For SiGeSn2 (P3m1), the pressure that gives a volume per atom of 27.01 Å³, within 0.10 Å³, is sought with PBE calculations in CP2K. Available settings for runs: 0, 1.5, 3 and 4.5 GPa, and none in between.

At 0 GPa, the result is 29.15 Å³. It is known that pressure lowers the volume per atom. With the current value too high, the next setting is 3 GPa, giving 27.58 Å³.

On a straight line through the last two points, the target lies at about 4.1 GPa. A run at the nearest setting, 4.5 GPa, gives 26.96 Å³. The result lies within tolerance, and the search is complete after three runs.